Question: which of 14 crystals of space group Fm-3m reaches a transverse speed of sound of 2.08 km/s, within 0.08 km/s? I compute candidates one by one using PET-OMAD-S in UPET.

For each candidate, the mean nearest-neighbour distance is already known from earlier calculations:

```
candidate   mean nearest-neighbour distance (Å)
K2MgZnF6                                  2.165
Rb2NbBiO6                                 2.189
K2TaVO6                                   2.070
Sr6SnPbO2                                 2.763
K2NaInF6                                  2.282
Cs2InAgBr6                                2.935
RbW2O6                                    2.032
Sr6HfO8                                   2.328
Sr6ZrO8                                   2.338
Sr6BiSbN2                                 2.788
Rb2NaInF6                                 2.300
Cs2NaInF6                                 2.330
LiPt7                                     2.740
LaMg3                                     3.233
```

Earlier results for crystals of space group Fm-3m show that those with a larger mean nearest-neighbour distance mostly have a lower transverse speed of sound. I use this to guide the choice.

The search begins with Rb2NaInF6, with a transverse speed of sound of 2.27 km/s. That is too high, so I turn to a crystal with a larger mean nearest-neighbour distance: Sr6ZrO8, at 2.338 Å. It gives 3.37 km/s. The result of Sr6ZrO8 moved away from the target, against the rule of thumb, so the mean nearest-neighbour distance is not all that counts. Since the value exceeds the target, the search turns to a crystal with a larger mean nearest-neighbour distance, namely Cs2InAgBr6 (2.935 Å). The result is 1.44 km/s. A linear estimate places the target at about 2.737 Å in mean nearest-neighbour distance. Among the remaining crystals, LiPt7 (2.740 Å) is nearest. Its result is 2.08 km/s. This is the crystal I was looking for, so the search ends here.